A screen of crystals that contain tellurium for a chosen volume per atom

We have 12 crystals that contain tellurium. We want one whose volume per atom is 27.0 Å³, give or take 1.0 Å³. The volume per atom comes from SevenNet-0 calculations in SevenNet, one crystal after another.

Each candidate has a known mean atomic mass, as follows:

<table>
<tr><th>candidate</th><th>structure</th><th>mean atomic mass (u)</th></tr>
<tr><td>BaMgCdTeO6</td><td>F-43m</td><td>49.76</td></tr>
<tr><td>Zn8Te3Se3S2</td><td>Pmm2</td><td>75.43</td></tr>
<tr><td>Ti4TeS3</td><td>P-6m2</td><td>51.91</td></tr>
<tr><td>Cd2TeSe</td><td>P3m1</td><td>107.85</td></tr>
<tr><td>LiY3TeSeS3</td><td>P-6</td><td>64.05</td></tr>
<tr><td>Pb2TeSe</td><td>P3m1</td><td>155.24</td></tr>
<tr><td>Zn3Cd6HgTe8Se2</td><td>C2</td><td>112.50</td></tr>
<tr><td>MnTe</td><td>R-3m</td><td>91.27</td></tr>
<tr><td>Na4TeO5</td><td>P-1</td><td>29.96</td></tr>
<tr><td>Sr2CuTeO6</td><td>I4/m</td><td>46.24</td></tr>
<tr><td>Cd2Sn2TeSe3</td><td>P4/mmm</td><td>103.34</td></tr>
<tr><td>Zn3Te2Se</td><td>P3m1</td><td>88.39</td></tr>
</table>

Among crystals that contain tellurium, earlier results link mean atomic mass and volume per atom: those with a higher mean atomic mass mostly have a larger volume per atom. This helps us pick. The search begins with Pb2TeSe, which gives 41.2 Å³. Above the target. Next candidate: Cd2Sn2TeSe3, with a lower mean atomic mass of 103.34 u. Result: 26.9 Å³. So the search ends with this crystal, close enough to 27.0 Å³.